Aim of this experiment: find the pressure that brings the lattice parameter a of MgAl2GeC (P3m1) to 3.732 Å (tolerance 0.003 Å). Method: r2SCAN, as implemented in VASP 6.6.1. The runs can only be carried out at the following settings: 0, 1.5, 3, 4.5 and 6 GPa.

We start at 0 GPa and obtain 3.748 Å. Known from physics: pressure usually shortens the lattice parameters. With the current value too high, the search moves to 3 GPa and obtains 3.715 Å.

The last two runs, joined by a straight line, point to roughly 1.5 GPa. At 1.5 GPa, the nearest setting available, the result is 3.731 Å. This lies within the tolerance around the target of 3.732 Å, so the search ends after three runs.